Finding the share of Ti replaced by Ta that gives Ti2ZnSi (Pmmm) a chosen volume per atom

The goal is to find the share of Ti replaced by Ta that gives Ti2ZnSi (Pmmm) a volume per atom of 14.918 Å³, within 0.030 Å³. Calculations with MACE-MPA-0 in MACE are used for this. Runs are possible only at the following settings: 0, 25, 50, 75 and 100 %.

A first run is made at 25 %. It gives 14.970 Å³. So far the value is too high. A single run cannot show the direction. The next run is at 75 %. It gives 15.252 Å³.

The last step went the wrong way. So the next run is at 0 %, on the other side. It gives 14.822 Å³. Between 0 % and 25 % there is no further setting. The target of 14.918 Å³ lies between their two results. Still, both are outside the tolerance. Of the two, 25 % comes closest with 14.970 Å³. A linear estimate gives about 16 % for the target.